This search uses GFN1-xTB in tblite to find the strain along [0001] under uniaxial stress at which Si4SnC5 (R3m) reaches an effective hole mass of 1.16 mₑ within 0.01 mₑ. Only a fixed set of settings is available for the runs, namely -1.6, -0.8, 0, +0.8 and +1.6 %.

At +0.8 %, the starting point, the calculation yields 1.14 mₑ.
The result lies below the target, but from a single run the right direction is unknown. A run at +1.6 % gives 1.13 mₑ.
From a linear estimate based on the last two runs, about −0.80 % should reach the target. The closest setting available is −0.8 %, giving 1.18 mₑ.
A straight line through the last two runs reaches the target at about +0.16 %. The nearest available setting is 0 %, which gives 1.16 mₑ.
The value is within the tolerance, which completes the search after four runs.